Goal: among 14 crystals that contain arsenic, find one with a density of 4.830 g/cm³, within 0.080 g/cm³. Density is calculated one candidate at a time with r2SCAN in VASP.

Candidates with their known mean atomic mass:

```
candidate	structure	mean atomic mass (u)
In2BAs3	P3m1	77.54
ZrAs2	Pnma	80.36
GaIn3As3P	Pm	83.74
In2AsP	P2_13	83.88
In5AsP4	R3m	77.29
Al3SbAs2	P2/m	58.76
Ca3Ag3AsP2	P3	64.52
LuMgCuAs2	P3m1	82.53
Sr6BiAsN2	Fm-3m	83.76
Cu3As2	Pn-3m	68.10
Ca2Cu2AsP	P-6m2	52.19
SrPd2BiAs	I4mm	116.87
GaIn5As6	Pmm2	91.11
Ga2SbAs	P-6m2	84.03
```

Guide for the selection: in earlier results for crystals that contain arsenic, mean atomic masses and densities mostly rise together.

1. Starting point GaIn3As3P, result 5.291 g/cm³.
2. This is too high, so a crystal with a lower mean atomic mass comes next: In5AsP4, whose mean atomic mass is 77.29 u. It gives 4.886 g/cm³.

This crystal is the one the search was looking for.